We wish to determine the biaxial strain in the (111) plane that brings the volume per atom of CuBC4N4 (P-43m) to 15.62 Å³, to within 0.02 Å³. The calculations are made in the unnamed code with r2SCAN. The available settings are limited to -2.4, -1.2, 0, +1.2 and +2.4 %, and the answer must be sought among these.

A first calculation is made at +2.4 %. The result is 15.80 Å³.
Our result is too high, and we use what is known to decide the next step. As stretching a crystal usually gives it more volume, the appropriate setting is +1.2 %. With it we obtain 15.71 Å³.
If we draw a straight line through the last two runs, it meets the target at roughly 0.0 %. We therefore take the nearest available setting, 0 %, and obtain 15.62 Å³.
Since this value is close enough to the target of 15.62 Å³, the search is complete. It took three runs.

For reference, every run from the preceding steps is collected in the following table, in the order of execution.

| strain (%) | volume per atom (Å³) |
|---|---|
| 2.4 | 15.80 |
| 1.2 | 15.71 |
| 0 | 15.62 |